Wanted is the pressure at which the volume per atom of Sr2ZrRuO6 (P4/mmm) comes to 13.332 Å³, give or take 0.030 Å³. The answer comes from calculations with PET-OMat-S in UPET. The available settings are limited to 0, 2, 4 and 8 GPa.

The first run, at 4 GPa, gives 13.231 Å³. So far the value is too low. It is known that pressure lowers the volume per atom. This points to 2 GPa as the next setting. The result is 13.390 Å³. The search ends without a match. Between the neighbouring settings 2 GPa and 4 GPa, the results bracket 13.332 Å³. Neither is close enough. The best is 2 GPa, with 13.390 Å³. A straight line puts the target at about 2.7 GPa.